Target strain normal to the plane of SiC (P6_3mc) and the corresponding biaxial strain in the (10-10) plane

Calculations with r2SCAN in the unnamed code were used to find the biaxial strain in the (10-10) plane at which SiC (P6_3mc) attains a strain normal to the plane of 0.318 %, within 0.030 %. No settings other than -1, -0.5, +0.5 and +1 % can be used in the calculations.

Initially, a value of 0.155 % was obtained at -0.5 %. The result up to this point was too low. This, together with the fact that a crystal that is stretched in a plane usually gets thinner across it, led to -1 % being calculated next, and 0.320 % was obtained. With this, the target was reached to within the tolerance after two runs in total.